# Matching a wanted maximum zone-centre phonon frequency without LO shift within a set of crystals that contain nickel

To find a crystal with a maximum zone-centre phonon frequency without LO shift of 258 cm⁻¹, within 7 cm⁻¹, among 14 crystals that contain nickel, we calculate the maximum zone-centre phonon frequency without LO shift of the candidates one by one, with SevenNet-0 in SevenNet. From earlier calculations we already know the mean nearest-neighbour distance of every candidate. They are collected here.

\begin{tabular}{lr}
\hline
candidate & mean nearest-neighbour distance (Å) \\
\hline
VMnNi6 (Pmm2) & 2.4893 \\
VNiPt2Si2 (Pmc2\_1) & 2.4245 \\
FeNiSiGe (P2\_1) & 2.3526 \\
Fe2Co3Ni (Cm) & 2.3916 \\
Ni2IrSi6 (P-3m1) & 2.3479 \\
CoNi2Sn6 (I4/mmm) & 2.6976 \\
NbNi6Mo (P-6m2) & 2.5316 \\
Al4CoNiPt2 (Pm) & 2.4845 \\
CoNi2Pt2Si4 (P3m1) & 2.3075 \\
FeNi3Pd3Pt (P-4m2) & 2.6352 \\
CoNiCu2 (I-4m2) & 2.5165 \\
Fe8Ni3Cu (P-3m1) & 2.5158 \\
NiPtGe (Pm) & 2.4125 \\
MnAl4Ni (I4/mmm) & 2.4661 \\
\hline
\end{tabular}

For crystals that contain nickel, earlier results suggest that where the mean nearest-neighbour distance is larger, the maximum zone-centre phonon frequency without LO shift is mostly lower. That points us toward the next candidate.

For Ni2IrSi6, the first candidate, the maximum zone-centre phonon frequency without LO shift is 353 cm⁻¹. The result exceeds the target. Next comes VMnNi6, with a larger mean nearest-neighbour distance of 2.4893 Å, and it gives 292 cm⁻¹. The straight line through the two most recent results meets the target at a mean nearest-neighbour distance near 2.5681 Å. So NbNi6Mo is next, at 2.5316 Å, and it gives 259 cm⁻¹. This crystal satisfies the requirement, and we can stop after three runs.